Task: among 13 crystals of space group R-3m, find one with a transverse speed of sound of 2.01 km/s ± 0.10 km/s. Candidates are calculated one by one with PET-OMat-S+D3(BJ) in UPET.

The candidates are listed with their known mean atomic masses:

\begin{tabular}{lr}
\hline
candidate & mean atomic mass (u) \\
\hline
MgZrN2 & 35.9 \\
AlInCu2O4 & 41.6 \\
BP & 20.9 \\
MgSnN2 & 42.8 \\
Sc4C3 & 30.8 \\
Sc2Al2InN5 & 32.9 \\
Si3Ge3N8 & 29.6 \\
InP & 72.9 \\
AlP & 29.0 \\
Hf3Si3N8 & 52.3 \\
TaVO4 & 49.3 \\
P2Se3 & 59.8 \\
GaP & 50.3 \\
\hline
\end{tabular}

The selection was guided by earlier results for crystals of space group R-3m, according to which those with a higher mean atomic mass mostly have a lower transverse speed of sound. Starting with Hf3Si3N8, a transverse speed of sound of 3.13 km/s is obtained. The value exceeds the target. A higher mean atomic mass is chosen, that of P2Se3 (59.8 u), giving 2.07 km/s. P2Se3 gives 2.07 km/s, which is accepted.